Among 12 germanium-doped crystals, we seek one whose substitution energy equals 6.58 eV within 0.30 eV. The substitution energy is computed with r2SCAN in the unnamed plane-wave code, for a single candidate per run.

Previous calculations provide the change in volume per atom of all candidates, and we summarise them in the table that follows.

\begin{tabular}{lrrr}
\hline
candidate & crystal structure & defect & change in volume (\%) \\
\hline
Cd2SnO4 & Pbam & Ge-doped, cell of 28 atoms & -2.4 \\
Si2CN4 & Aea2 & Ge-doped, cell of 28 atoms & -2.2 \\
AlN & wurtzite & Ge-doped, +2.4\% biaxial strain in the (0001) plane, cell of 72 atoms & 0.4 \\
Ti2SbP & P6\_3/mmc & Ge-doped, cell of 32 atoms & -1.1 \\
Nb3Sn & Pm-3n & Ge-doped, cell of 32 atoms & -1.1 \\
MgAl2O4 & spinel & Ge-doped, cell of 56 atoms & 1.5 \\
LaAlO3 & Imma & Ge-doped, cell of 40 atoms & 0.4 \\
Ti2Ga & P6\_3/mmc & Ge-doped, cell of 36 atoms & -0.2 \\
AlGa2In2Sb5 & R3m & Ge-doped, cell of 40 atoms & 0.6 \\
MgGa2SiN4 & I-42m & Ge-doped, cell of 40 atoms & 0.9 \\
La2FeCoSi2 & P-4m2 & Ge-doped, cell of 24 atoms & 0.2 \\
CaO & rock salt & Ge-doped, cell of 54 atoms & 3.5 \\
\hline
\end{tabular}

The choice is guided by earlier results for germanium-doped crystals. In those, crystals with a larger change in volume per atom mostly show a higher substitution energy. We start with Ge-doped La2FeCoSi2 and obtain a substitution energy of 0.28 eV. The result is below the target. We therefore choose a candidate with a larger change in volume per atom, namely Ge-doped CaO (3.5 %), and obtain 10.74 eV. A straight line through the two latest points gives a change in volume per atom of about 2.2 %. The nearest candidate left is Ge-doped MgAl2O4 (1.5 %), which gives 6.59 eV. That meets the target of 6.58 eV, so the search stops with this crystal.